### Searching crystals of space group P-6m2 that contain ruthenium for a given Fermi velocity

Which of these 8 crystals of space group P-6m2 that contain ruthenium has a Fermi velocity of 3.451 ×10⁵ m/s, within 0.100 ×10⁵ m/s? We find out by calculating Fermi velocity for one candidate after another with PBEsol in GPAW 26.7.0.

Let's start from what we have: the mean nearest-neighbour distance of every candidate, known from earlier calculations.

| candidate | mean nearest-neighbour distance (Å) |
|---|---|
| ZrRuN2 | 2.20 |
| CoRu2Mo | 2.58 |
| CoIrRu2 | 2.56 |
| NbRuGe | 2.58 |
| TaRuGe | 2.59 |
| Co2NiRu | 2.47 |
| VRuGe | 2.52 |
| TaRuN2 | 2.17 |

Here's a helpful pattern: among crystals of space group P-6m2 that contain ruthenium, the mean nearest-neighbour distance and the Fermi velocity tend to rise together. A larger mean nearest-neighbour distance mostly means a higher Fermi velocity.

First up is ZrRuN2: 2.779 ×10⁵ m/s. Too low. Next is Co2NiRu, whose mean nearest-neighbour distance is larger at 2.47 Å, and it gives 2.891 ×10⁵ m/s. Since the result is below the target, we pick CoIrRu2 with its larger mean nearest-neighbour distance of 2.56 Å. That gives 4.397 ×10⁵ m/s. The linear estimate from the last two results says mean nearest-neighbour distance should be about 2.50 Å. We take VRuGe, with 2.52 Å, the closest left, and get 3.979 ×10⁵ m/s. Think of it as a window on mean nearest-neighbour distance, from 2.47 Å up to 2.52 Å. The results so far, together with the rule behind the search, say the crystal for 3.451 ×10⁵ m/s belongs in there. No candidate we still have untried is inside the window. VRuGe is the closest, with 3.979 ×10⁵ m/s.